A value of the biaxial strain in its plane is sought for which PtSn2Se4S2 (single layer) has a mean nearest-neighbour distance of 2.581 Å, within 0.001 Å. The mean nearest-neighbour distance is calculated with SevenNet-l3i5 using SevenNet. The available settings are restricted to 0, +0.8, +1.6 and +3.2 %.

The first run, at 0 %, gives 2.563 Å. So far the value is too low. It is known that stretching a crystal usually moves its atoms apart, and the search is therefore moved to +1.6 %, where 2.572 Å results. A linear estimate from the last two results places the target near +3.20 %. The closest setting available is +3.2 %, which yields 2.581 Å. With this result inside the tolerance, the search is complete after three runs.